### W2MoS6 (single layer): setting the minimum direct gap by means of strain along the line at right angles to a shortest lattice vector under uniaxial stress

This section describes a search for the strain along the line at right angles to a shortest lattice vector under uniaxial stress that brings the minimum direct gap of W2MoS6 (single layer) to 1.82 eV, within 0.01 eV. All runs use GFN1-xTB in tblite. Calculations are available only at the following settings: 0, +0.8, +1.6 and +2.4 %.

The search begins at +2.4 %, where the result is 1.72 eV.

With the first run placed at the limit of the range and its value below the target, the choice of direction is fixed. The workflow proceeds to +0.8 %, for which the result is 1.82 eV.

This is sufficiently close to 1.82 eV, and the search concludes at this point.